We want to find the share of Se replaced by Te at which CdSe (zinc blende) has a lattice parameter a of 6.16 Å, give or take 0.02 Å. To get there, we run bond-order in LAMMPS 22 Jul 2025. The runs are limited to 0, 25, 50, 75 and 100 %, with nothing in between.

We start at 50 % and get 6.26 Å. That's too high, and from one run we can't tell which way to go, so we try 75 %. It gives 6.37 Å. From a straight line through the last two runs, the target should be around 27 %. We run at 25 %, the nearest available setting, and get 6.15 Å. So we're within the tolerance, and that ends the search.